The task is to pick out, from 13 crystals of 5 elements, a crystal whose minimum direct gap is 1.12 eV within 0.10 eV. Each candidate is calculated in turn with r2SCAN, using the unnamed code.

Here is the mean nearest-neighbour distance of each candidate, as known from earlier calculations:

\begin{tabular}{lr}
\hline
candidate & mean nearest-neighbour distance (Å) \\
\hline
BaCaHfTiO6 (F-43m) & 2.149 \\
Zn2CdHg3Se3S3 (P31m) & 2.458 \\
BaNb2Al2Pb3O12 (I4mm) & 2.094 \\
HfTiSiSnO8 (I-4m2) & 1.812 \\
YSc8Ga2InN12 (C2/m) & 2.211 \\
CdCu2SiSeS3 (Cm) & 2.253 \\
Al2GaInSbP3 (P1) & 2.418 \\
KLiTaNbO6 (R3) & 1.995 \\
ZnCuAgSiS4 (I-4) & 2.240 \\
ZnCuAgGeS4 (I-4) & 2.304 \\
LaYSc8Ga2N12 (C2/m) & 2.221 \\
CdAgAuSiS4 (I-4) & 2.291 \\
ZnCuAgSnS4 (I-4) & 2.360 \\
\hline
\end{tabular}

The choice was guided by earlier results for crystals of 5 elements, where those with a larger mean nearest-neighbour distance mostly had a smaller minimum direct gap. Starting with ZnCuAgSiS4, the result was 1.54 eV. Since the result is above the target, I moved to a larger mean nearest-neighbour distance and took ZnCuAgGeS4 (2.304 Å), which gave 0.73 eV. The linear estimate from the last two results is a mean nearest-neighbour distance of about 2.273 Å. The remaining candidate nearest to that is CdAgAuSiS4, at 2.291 Å, and it gave 1.06 eV. Since that is close enough to 1.12 eV, this crystal is the one the search was meant to find, and the search ends after three runs.